The question here is which of 11 films with (11-20) faces has an electron affinity of 3.77 eV, within 0.08 eV, with the electron affinity calculated for one candidate at a time at the PBE level in GPAW. All crystals were first relaxed at the PBEsol level, and these structures were then used throughout. Previous calculations have established the band gap for each candidate, and the table that follows gathers these results.

| candidate | crystal structure | film | band gap (eV) |
|---|---|---|---|
| ZnCdTeSe(11-20) | P3m1 | 8.6 Å | 1.798 |
| InN(11-20) | wurtzite | 7.1 Å | 0.596 |
| TiO2(11-20) | P6_222 | 6.7 Å | 2.679 |
| MgGeSe3(11-20) | R3c | 6.6 Å | 1.250 |
| Cd3TeSe2(11-20) | P3m1 | 6.6 Å | 1.541 |
| Sn2TeSe(11-20) | R-3m | 4.3 Å | 1.063 |
| InAlSb2(11-20) | R3m | 4.5 Å | 1.311 |
| Na3YCl6(11-20) | R-3 | 14.1 Å | 4.448 |
| LiScS2(11-20) | P-6m2 | 4.3 Å | 2.045 |
| MgCdSe2(11-20) | R-3m | 7.9 Å | 0.545 |
| Li2BrCl(11-20) | P3m1 | 4.0 Å | 5.536 |

Earlier results for films with (11-20) faces point to a common trend: where the band gap is larger, the electron affinity is mostly smaller. This relation guided the choice of candidates.

1. The first candidate is MgCdSe2(11-20), whose electron affinity comes out as 4.53 eV.
2. The value lies above the target, which points to a candidate whose band gap is larger. For LiScS2(11-20), with 2.045 eV, the result is 3.49 eV.
3. A straight line through the last two results puts the target at a band gap of about 1.641 eV. Of the remaining candidates, Cd3TeSe2(11-20) comes nearest with 1.541 eV, and it gives 3.91 eV.
4. On a linear estimate from the two latest results, the target corresponds to a band gap of roughly 1.709 eV, so ZnCdTeSe(11-20) (1.798 eV), the closest of those left, is calculated next and yields 3.75 eV.

This value matches the target of 3.77 eV within the tolerance, so this crystal is the one sought.